The question is at which pressure the mean nearest-neighbour distance of CdPbTe2 (I4/mcm) reaches 2.993 Å, within 0.004 Å. Calculations with SevenNet-0 in SevenNet answer it. Calculations are available only at 0, 1.5, 3 and 4.5 GPa.

We begin with a run at 0 GPa. This gives 3.053 Å.

The last value was too high. It is known that pressure usually brings the atoms closer together. We therefore try 3 GPa. With this setting the result is 3.004 Å.

The last step went the right way but not far enough. The next run is at 4.5 GPa, further on. It gives 2.986 Å.

Between 3 GPa and 4.5 GPa the result passes the target of 2.993 Å. Neither of these neighbouring settings lands within the tolerance. There is no further setting between them. The closest is 4.5 GPa, giving 2.986 Å. Linear interpolation places the target at about 3.9 GPa.